### Adjusting the biaxial strain in the (0001) plane to reach a target density in CoNi2Si6 (P-3m1)

At which biaxial strain in the (0001) plane does the density of CoNi2Si6 (P-3m1) reach 4.783 g/cm³? We allow a tolerance of 0.005 g/cm³ and find the answer with PBE calculations in VASP. To answer this, we work with a short list of settings: -0.5, 0, +0.5 and +1 %. No other settings can be used for the runs.

Our first calculation is at 0 %, and the result is 4.854 g/cm³.

Let us use what we know from physics. The current value is too high, and stretching a crystal usually lowers its density. That points us toward +1 %, and the calculation gives 4.781 g/cm³.

This is within the tolerance, so we stop. In total the search needed two runs.